For GaIn3Se3S (P3m1), the biaxial strain in the (0001) plane is sought at which the in-plane stress comes to 0.685 GPa, with a tolerance of 0.200 GPa. The runs are PBE+D3(BJ) calculations performed in Quantum ESPRESSO. Within the present scheme, calculations are possible exclusively at -2, -1, +1 and +2 %.

The search begins at +2 %, where the value is 1.549 GPa. The current value is too high. It is known that more stretching needs more tensile stress. The search therefore moves to -1 %, which yields -0.899 GPa. The straight line through the two most recent results meets the target at roughly +0.9 %. At +1 %, the nearest setting that can be used, the calculation gives 0.813 GPa. The target, 0.685 GPa, is thus reached within the tolerance after three runs.